# A substitution energy target and a screen of silver-doped crystals

Here the task is to pick, out of 14 silver-doped crystals, one whose substitution energy is 11.50 eV, within 0.50 eV. Each candidate is run separately with r2SCAN in the unnamed plane-wave code. Based on earlier calculations, the candidates have the following distance to the site's neighbours:

```
candidate      crystal structure                      defect  mean distance to neighbours (Å)
TiZnO3                       R-3  Ag-doped, cell of 40 atoms                            2.236
WO3                       P6/mmm  Ag-doped, cell of 24 atoms                            1.990
MgZnO2                    Pmc2_1  Ag-doped, cell of 32 atoms                            2.206
RuO2                    P4_2/mnm  Ag-doped, cell of 24 atoms                            2.166
CuSbS2                      Pnma  Ag-doped, cell of 32 atoms                            2.480
MoP2                      Cmc2_1  Ag-doped, cell of 36 atoms                            2.609
Ti2Pd                     I4/mmm  Ag-doped, cell of 27 atoms                            2.765
ZrZn2                cubic Laves  Ag-doped, cell of 24 atoms                            2.629
MgGeO3                       R-3  Ag-doped, cell of 40 atoms                            2.238
BeCdGe2P4                    I-4  Ag-doped, cell of 40 atoms                            2.427
CdCu2SnTe2Se2               Fmm2  Ag-doped, cell of 32 atoms                            2.695
MnAl2FeRh4                P4/mmm  Ag-doped, cell of 32 atoms                            2.653
Ba2MgGa7                   P-4m2  Ag-doped, cell of 40 atoms                            2.664
SrNi2Ge                 P6_3/mmc  Ag-doped, cell of 32 atoms                            2.604
```

Among silver-doped crystals, a larger distance to the site's neighbours mostly goes with a lower substitution energy, at least in earlier results. That is a useful guide here.

Starting with Ag-doped SrNi2Ge, the result is 0.74 eV. With the last result too low, Ag-doped WO3 follows (distance to the site's neighbours 1.990 Å, which is smaller), and it gives 13.63 eV. A straight line through the last two results puts the target at a distance to the site's neighbours of about 2.091 Å. Of those left, Ag-doped RuO2 comes nearest (2.166 Å), and it gives 2.96 eV. Unfortunately the search came up empty. What I have so far, combined with the rule used to pick candidates, says the wanted distance to the site's neighbours lies between 1.990 Å and 2.166 Å. None of the untried candidates falls in that range. Closest was Ag-doped WO3, at 13.63 eV.